### Which share of S replaced by Se gives TiS (NiAs type) the wanted lattice parameter c

For TiS (NiAs type), the share of S replaced by Se is varied until the lattice parameter c comes within 0.002 Å of 6.487 Å. All runs use HSE06 in the unnamed plane-wave code. The choice of setting is limited to 0, 4.17, 6.25 and 12.5 %.

At 0 %, the first result is 6.451 Å. The first run sat at the edge of the available settings. It came out too low. Settings on only one side are left to try. The run with 4.17 % gives 6.461 Å. By a straight line through the last two results, the target lies at about 15.0 %. 12.5 % is the nearest setting that can be used. It gives 6.487 Å. The search ends here, after three runs. The result is within the tolerance.

The following table collects the runs discussed above, from first to last.

| share replaced (%) | c (Å) |
|---|---|
| 0 | 6.451 |
| 4.17 | 6.461 |
| 12.5 | 6.487 |